Si2N2O (Cmc2_1): finding the pressure that gives the wanted lattice parameter a

I looked for the pressure that gives Si2N2O (Cmc2_1) a lattice parameter a of 8.8723 Å, allowing 0.0200 Å either way. The calculations use PBEsol in Quantum ESPRESSO. The available runs cover 0, 4, 8 and 16 GPa and nothing in between.

Starting at 0 GPa, I obtain 8.9255 Å. At this point the value was too high, and it is known that pressure usually shortens the lattice parameters. Following that, I tried 8 GPa, which gave 8.7400 Å.

A straight line through the last two runs reaches the target at about 2.3 GPa. The nearest setting available is 4 GPa, which gives 8.8396 Å. Neither 0 GPa nor 4 GPa gives a result within the tolerance, although these neighbouring settings bracket the target of 8.8723 Å. 4 GPa is the closer of the two, with 8.8396 Å. If the value changes linearly between them, the target lies at about 2.5 GPa.

All runs described above are listed below in the order I made them.

| pressure (GPa) | a (Å) |
|---|---|
| 0 | 8.9255 |
| 8 | 8.7400 |
| 4 | 8.8396 |